To find which of 13 crystals of four elements reaches an elastic constant C11 of 134 GPa within 8 GPa, calculations with PBE in Quantum ESPRESSO are made candidate by candidate. Values of the volume per atom for all candidates are available from earlier calculations and appear below.

| candidate | volume per atom (Å³) |
|---|---|
| CsPbIF2 (P4/mmm) | 33.55 |
| AlB2SbP2 (P3m1) | 16.99 |
| Sc2GaInO6 (P-3m1) | 12.53 |
| BaSrTeO (P4/mmm) | 32.03 |
| K2CaIN (P4/mmm) | 31.43 |
| Li2TaSbO6 (R3) | 10.75 |
| NaLaSbI (P4/mmm) | 35.09 |
| AlGa2As2P (P3m1) | 22.71 |
| ZnCd2TeSe2 (P3m1) | 29.70 |
| BeCdSeS (P3m1) | 21.44 |
| YSc2InN4 (P4/mmm) | 12.77 |
| ScBe2N2Cl (P-6m2) | 10.66 |
| AlGa2As2P (I-4m2) | 22.68 |

Since earlier results for crystals of four elements show a larger volume per atom mostly going with a lower elastic constant C11, the candidates are chosen accordingly.

The first candidate is CsPbIF2, and its elastic constant C11 comes out as 55 GPa. That is too low, so a crystal with a smaller volume per atom comes next: AlGa2As2P (P3m1), whose volume per atom is 22.71 Å³. It gives 133 GPa. The crystal thus meets the target within the tolerance, and the search ended.